The band gap of GaIn3AsP3 (Cm) is to reach 1.80 eV, within 0.02 eV, by choice of the share of In replaced by Al. Runs use r2SCAN+rVV10 in the unnamed plane-wave code. Before these calculations, each structure was relaxed with r2SCAN. Calculations can be run at 0, 33.3, 50, 83.3 and 100 % only.

At 33.3 % the result is 1.30 eV. Too low, with no direction known from one run. A second run at 83.3 % yields 1.79 eV. The result is within the tolerance, and the search stops.